## Finding a wanted ionisation energy among films with (110) faces

Among 14 films with (110) faces, we look for an ionisation energy of 5.16 eV, give or take 0.20 eV. The candidates are calculated one after another using PBEsol in the unnamed code.

From earlier calculations we already know the band gap of each candidate:

| candidate | crystal structure | film | band gap (eV) |
|---|---|---|---|
| ScN(110) | zinc blende | 6.8 Å | 1.598 |
| Pb2SeS(110) | P2/m | 3.7 Å | 0.441 |
| AgCl(110) | rock salt | 21.2 Å | 0.773 |
| SnPbSe2(110) | – | 9 Å, Sn at the surface | 0.859 |
| SrF2(110) | fluorite | 4.1 Å | 5.952 |
| SnO2(110) | Pbcn | 7.3 Å | 1.442 |
| HgZnTe2(110) | I-42d | 6.7 Å | 1.237 |
| SnSiO4(110) | C222_1 | 10.2 Å | 2.544 |
| HfNF(110) | half-Heusler | 12.7 Å | 3.176 |
| TiO2(110) | – | 12 Å, O at the surface | 2.269 |
| InAs(110) | zinc blende | 12.9 Å | 0.555 |
| SiGe(110) | zinc blende | 13.7 Å, H-capped | 0.814 |
| Ba4P2O(110) | Cmce | 6.5 Å | 0.854 |
| SiGeO4(110) | C222_1 | 5.0 Å | 4.307 |

Earlier results for films with (110) faces show that those with a larger band gap mostly have a higher ionisation energy. We use this to guide the choice. Our first calculation is for SiGe(110), and it gives an ionisation energy of 4.41 eV. Since the result is below the target, we pick a crystal with a larger band gap, namely SnO2(110) (1.442 eV). It gives 7.34 eV. Drawing a straight line through the two latest results suggests a band gap of about 0.975 eV. The closest remaining candidate is SnPbSe2(110) (0.859 eV), which gives 4.95 eV. With the result below the target, the next choice is HgZnTe2(110), which has a larger band gap of 1.237 eV. Its result is 5.07 eV. With this result within the tolerance, we have found our crystal after four runs in total.